Search across 10 crystals of space group P6_3/mmc. Target minimum direct gap: 0.8 eV ± 0.1 eV. Each candidate is run with PBEsol+D3 in GPAW 26.7.0.

Available beforehand: mean atomic mass for every candidate.

```
candidate,mean atomic mass (u)
Li3Bi,57
GaSe,74
InTe,121
Li3Sb,36
NaBeSb,51
InCuO2,53
C,12
Li3As,24
Li3P,13
KZnP,45
```

Guide for the selection: in earlier results for crystals of space group P6_3/mmc, mean atomic masses and minimum direct gaps mostly move in opposite directions.

The first crystal calculated is Li3P, with a minimum direct gap of 2.0 eV. The result is above target, so KZnP, with a higher mean atomic mass of 45 u, is next. It gives 1.0 eV. A straight line through the last two results puts the target at a mean atomic mass of about 51 u. Closest remaining: NaBeSb (51 u), giving 1.6 eV. NaBeSb breaks the rule of thumb. Other factors besides mean atomic mass matter here. Result too high. Next candidate GaSe, mean atomic mass 74 u, higher than before. Result 0.8 eV. This crystal is the one the search was looking for.